Locating a target bulk modulus among crystals that contain magnesium

Among 14 crystals that contain magnesium, one with a bulk modulus of 110 GPa, within 5 GPa, is sought. The bulk modulus is calculated for one candidate after another with PBEsol in the unnamed code. Values of the mean nearest-neighbour distance, obtained in earlier calculations, are given for each candidate in the following table.

```
candidate	structure	mean nearest-neighbour distance (Å)
Mg3Cu3As4	P-43m	2.4867
MgCdHg3Te5	Imm2	2.8061
CaMg2	P6_3/mmc	3.2247
Mg2SiSnN4	P2_1	1.9028
LiMgSb	P4/nmm	2.8080
MgVSe2	C2/m	2.6311
MgHfSe3	R-3	2.6385
MgV2O4	spinel	1.9648
SrMg2InGe	I4mm	2.8696
MgSnAsP	I2_12_12_1	2.5516
Mg2TaPt3	P4/mmm	2.7561
MgTiPt2	P4/mmm	2.7270
MgZn4O5	Imm2	1.9673
Mg3ZnSn2O8	R-3m	2.0062
```

For crystals that contain magnesium, a larger mean nearest-neighbour distance has mostly been found together with a lower bulk modulus. The next candidate is chosen on this basis. For LiMgSb, taken first, the bulk modulus is found to be 43 GPa. Too low a value is obtained, so the search moves to a smaller mean nearest-neighbour distance. For Mg3Cu3As4, with 2.4867 Å, the result is 72 GPa. With a straight line through the last two results, the target is placed at a mean nearest-neighbour distance of about 2.0657 Å. Of the candidates left, Mg3ZnSn2O8 is nearest, at 2.0062 Å, and the result is 154 GPa. The search ends without a match. The mean nearest-neighbour distance of the wanted crystal is placed between 2.0062 Å and 2.4867 Å by the results so far and by the rule that guided the search. None of the candidates not yet tried lies in that range. Closest was Mg3Cu3As4, at 72 GPa.